From a set of 8 sheets that contain selenium, a crystal with an ionisation energy of 5.815 eV, within 0.050 eV, is to be found by successive r2SCAN+rVV10 calculations with the unnamed plane-wave code. The crystal structures were not relaxed in these calculations but taken from a prior relaxation with PBE+D3(BJ). Below, the candidates are given with the band gap known from earlier calculations.

```
candidate          form  band gap (eV)
Ga3Te2Se   single layer          1.878
InSe       single layer          2.043
Re3Se4Cl       2 layers          1.257
Sb2Se3         4 layers          0.970
BiSbTe2Se      2 layers          0.688
Hf4Se3S5       3 layers          1.020
Zr3HfSe8       3 layers          0.533
Ga3SeS2        3 layers          1.972
```

The choice of candidates is guided by earlier results for sheets that contain selenium, in which those with a larger band gap mostly show a higher ionisation energy. The search begins with Hf4Se3S5, for which an ionisation energy of 6.223 eV is calculated. The value exceeds the target, so a candidate with a smaller band gap is chosen. For Zr3HfSe8 (0.533 eV), 5.833 eV is obtained. The target of 5.815 eV is thus met by this crystal, and no further candidates were examined.